**Finding the biaxial strain in the (11-20) plane at which Si6SnC7 (R3m) reaches a set mean nearest-neighbour distance**

Aim of these runs: find the biaxial strain in the (11-20) plane at which the mean nearest-neighbour distance of Si6SnC7 (R3m) comes to 1.922 Å within 0.003 Å. Method: MACE-MPA-0, program: MACE 0.3.16. I can only run the calculations at -2, -1, 0, +1 and +2 %.

First run at 0 %: 1.909 Å. The value so far is too low. Since stretching a crystal usually moves its atoms apart, I moved to +2 %, which gives 1.936 Å.

A straight line through the last two runs reaches the target at about +1.0 %. The nearest available setting is +1 %, which gives 1.923 Å. Close enough to 1.922 Å. I stop the search after three runs.